Tuning the band gap of WSeS (P-3m1) by means of the number of layers

For WSeS (P-3m1), we look for the number of layers giving a band gap of 0.96 eV, accepting results within 0.02 eV. The calculations use LDA in VASP 6.6.1. The crystal structures were relaxed beforehand with r2SCAN+D3(BJ). Runs are possible at 1, 2, 3 and 4 layers and at no other setting.

Starting at 1 layer gives a value of 1.72 eV. The first run used a setting at the end of the available range, and its result was too high. Only settings on one side therefore remain, and the next to try is 3 layers, which gives 0.95 eV. As this falls within the tolerance, the search is complete after two runs.